## Screening crystals of two elements for a target effective electron mass

Among 12 crystals of two elements, one was sought whose effective electron mass came to 0.353 mₑ, to within 0.020 mₑ. The candidates were calculated one by one with TPSS, using VASP. Previous calculations supplied the band gap of all candidates, which are set out in the following table.

| candidate | structure | band gap (eV) |
|---|---|---|
| Ge3C5 | Cm | 0.756 |
| InP | zinc blende | 0.594 |
| AlN | wurtzite | 4.146 |
| GeC | wurtzite | 2.362 |
| BAs | zinc blende | 1.188 |
| Ga2O3 | C2/m | 2.250 |
| CdS | zinc blende | 1.236 |
| HfO2 | Pca2_1 | 4.455 |
| SiO2 | C222_1 | 5.889 |
| SiO2 | P6_222 | 5.938 |
| CdSe | wurtzite | 0.771 |
| Li2Te | antifluorite | 2.575 |

For crystals of two elements, earlier work had found that the effective electron mass tended to be larger when the band gap was larger. This served as a guide in choosing candidates. Starting with GeC, the calculation gave 0.327 mₑ. The value lay below the target. The next candidate therefore had a larger band gap: Li2Te, with 2.575 eV, which gave 0.354 mₑ. This crystal matched the target, and the search was complete after two runs.